At which biaxial strain in its plane does the electron affinity of HfSeS (single layer) reach 5.11 eV, within 0.01 eV? I answer this with PBEsol calculations in GPAW. Structures had been relaxed with r2SCAN prior to these runs. The settings I can compute are limited to -1, 0, +1 and +2 %.

Starting at 0 %, I get 5.18 eV. The value is above the target. To find the direction, I run a second point at +2 %, which gives 5.11 eV. The value is close enough to 5.11 eV, so I end the search after two runs.